The aim was to identify which of 8 crystals that contain gallium had a band gap of 2.037 eV within 0.040 eV. Candidates were calculated one after the other with SCAN in VASP 6.6.1. The mean atomic mass, already known for every candidate, is listed in the following table.

<table>
<tr><th>candidate</th><th>mean atomic mass (u)</th></tr>
<tr><td>ScGaInN3 (P3m1)</td><td>45.25</td></tr>
<tr><td>GaTlBi2 (P4/mmm)</td><td>173.02</td></tr>
<tr><td>Zr2GaSb3 (P-4m2)</td><td>102.91</td></tr>
<tr><td>NaGa2AgTe4 (I-4)</td><td>97.59</td></tr>
<tr><td>Ga3Ir (P4_2/mnm)</td><td>100.35</td></tr>
<tr><td>AlGa3SbP3 (R3m)</td><td>56.35</td></tr>
<tr><td>AlGaIn2Sb4 (P-4m2)</td><td>101.67</td></tr>
<tr><td>GaIn4AsP4 (Imm2)</td><td>72.78</td></tr>
</table>

Earlier results for crystals that contain gallium showed that those with a higher mean atomic mass mostly had a smaller band gap. This trend guided the choice of candidates. We began with GaTlBi2, which gave 0.000 eV. The value lay below the target, and the search moved to a lower mean atomic mass. The candidate AlGa3SbP3, with a mean atomic mass of 56.35 u, gave 0.000 eV. The result fell short of the target, so a candidate with a lower mean atomic mass was calculated next. For ScGaInN3, with 45.25 u, the result was 2.034 eV. This value fell within the tolerance, so the crystal was accepted and the search was concluded.